This section asks which share of Ge replaced by Zr gives Si3Ge3N8 (Pm) a band gap of 1.95 eV, within 0.01 eV. Each run is a PBE calculation in VASP. The choice is restricted to the settings 0, 33.3, 66.7 and 100 %, since runs are possible at these values only.

We start at 0 %, which gives 3.08 eV. Next came 66.7 %, which gave 1.98 eV. It was chosen because the first run, made at the outermost setting, had produced a value that was too high, leaving only the settings on one side. We are heading in the right direction but are not there yet. A run at 100 %, further along, gives 1.95 eV. That is within the tolerance, so the search stops here.